Among 8 crystals of space group Pm that contain phosphorus, a crystal is sought whose lattice parameter b is 3.9170 Å, to within 0.0050 Å. For this purpose the lattice parameter b is calculated candidate by candidate with WC using SIESTA. The candidates are listed below together with their mean atomic mass, which is already known.

| candidate | mean atomic mass (u) |
|---|---|
| Al2Ga2AsP3 | 45.2 |
| Ga4AsP3 | 55.8 |
| Al2Ga2As3P | 56.1 |
| Al4AsP3 | 34.5 |
| AlGa2BP2N2 | 33.4 |
| Sb4P3I3 | 96.1 |
| AlGaIn2P4 | 56.3 |
| In4AsP3 | 78.4 |

The choice is guided by a trend seen in earlier results for crystals of space group Pm that contain phosphorus: among them, a higher mean atomic mass mostly goes with a larger lattice parameter b. As the first candidate, AlGaIn2P4 is taken. Its lattice parameter b comes out as 4.0243 Å. Since the value exceeds the target, a candidate with a lower mean atomic mass is chosen, namely Al2Ga2AsP3 (45.2 u). The calculation yields 3.9123 Å. The result lies within the tolerance of the target, so this is the crystal that was looked for, and the search is concluded after two runs.